We seek the biaxial strain in the (11-20) plane at which MgSiO3 (R-3) has a band gap of 6.2 eV, to within 0.1 eV, and we use PBEsol in VASP 6.6.1 to find it. We can run the calculation only at -3, -1.5, 0, +1.5 and +3 %.

At 0 %, the starting point, the calculation yields 6.0 eV. This value is too low, and one run does not tell us which way to go, so we add a second run at −3 %. It gives 6.4 eV. A straight line through the last two runs reaches the target at about −1.5 %. The nearest available setting is −1.5 %, and it gives 6.2 eV. Here the result reaches the target of 6.2 eV within the tolerance, and the search ends.